Screening crystals of four elements for a chosen band gap

Let's find a crystal among 8 crystals of four elements whose band gap is 1.39 eV, within 0.05 eV. We run GPAW with r2SCAN on one candidate at a time. The crystal structures were relaxed beforehand with LDA, and these calculations start from those structures.

Here is the mean atomic mass of each candidate, known before the search starts.

```
candidate  structure  mean atomic mass (u)
Ga4Sb2AsP        I-4                    79
WMoSi2Ge2       Amm2                    80
K5AuAsP       P6_3mc                    62
TaWMoP3         Amm2                    92
SrNbSeO2      P4/mmm                    58
LiLa4CuO8       Cmmm                    54
ScAlGa2S6         R3                    40
TiAlWC         P-6m2                    68
```

We can use a trend from earlier results: among crystals of four elements, when the mean atomic mass goes up, the band gap mostly goes down. So when the band gap should be smaller, we pick a candidate whose mean atomic mass is higher. The first candidate is WMoSi2Ge2, which gives 0.00 eV. With the value below the target, ScAlGa2S6 is tried next for its lower mean atomic mass of 40 u. The result is 1.36 eV. That matches the target of 1.39 eV, and we can stop after two runs.